### Screening crystals of two elements for a set volume per atom

The task: find, among 12 crystals of two elements, a crystal whose volume per atom comes within 0.40 Å³ of 10.45 Å³. VASP computes one candidate after the other with LDA.

For each candidate, the table lists the mean atomic mass, which is known beforehand.

| candidate | structure | mean atomic mass (u) |
|---|---|---|
| HfO2 | P4_2/nmc | 70 |
| RhSi | P2_13 | 65 |
| AlRu | CsCl type | 64 |
| ScC | rock salt | 28 |
| NiCu3 | P4/mmm | 62 |
| PtSe2 | Pa-3 | 118 |
| HgS | rock salt | 116 |
| Al3Ag5 | C2 | 78 |
| Bi3N5 | Imm2 | 87 |
| YCu5 | P6/mmm | 68 |
| BiBr3 | P6_322 | 112 |
| Li3Sb | P6_3/mmc | 36 |

In earlier results for crystals of two elements, candidates whose mean atomic mass is higher mostly have a volume per atom that is larger. This guides which one the search tries.

We begin with PtSe2, which gives 19.02 Å³. Too high. We turn to Al3Ag5, whose mean atomic mass is lower at 78 u, and obtain 15.64 Å³. Since the value lies above the target, we choose NiCu3 for its lower mean atomic mass, 62 u. Its result is 10.69 Å³. This crystal fits the target, and the search finishes after three runs.